Which of 9 crystals that contain nitrogen has a band gap of 2.24 eV, within 0.10 eV? The band gap is calculated with PBEsol+D3 in GPAW, one candidate at a time. Before these calculations, all structures had been relaxed with PBE.

The candidates and their known mean atomic mass are as follows:

| candidate | mean atomic mass (u) |
|---|---|
| MgSiN2 (Pna2_1) | 20 |
| Zn2SiGeN4 (Pc) | 36 |
| GaInAsN (Pmm2) | 68 |
| Ga4AsN3 (Pmm2) | 49 |
| AlIn2N3 (I-4m2) | 50 |
| Ge2SnN4 (Cc) | 46 |
| Ge2SiN4 (Cc) | 33 |
| Al2Ga2P3N (C2) | 38 |
| In8SbN7 (Cm) | 71 |

Among crystals that contain nitrogen, a higher mean atomic mass mostly goes with lower values of band gap, according to earlier results. The search uses this.

1. The first candidate is In8SbN7, with a band gap of 0.00 eV.
2. Too low. Moving to a lower mean atomic mass, the next candidate is Ge2SnN4 (46 u), which yields 0.57 eV.
3. The value is too low, so MgSiN2 is tried next for its lower mean atomic mass of 20 u. It gives 3.93 eV.
4. The last two results, joined by a straight line, suggest a mean atomic mass of about 33 u. Among the rest, Ge2SiN4 (33 u) is nearest. It gives 2.27 eV.

This crystal is the one looked for, found after four runs.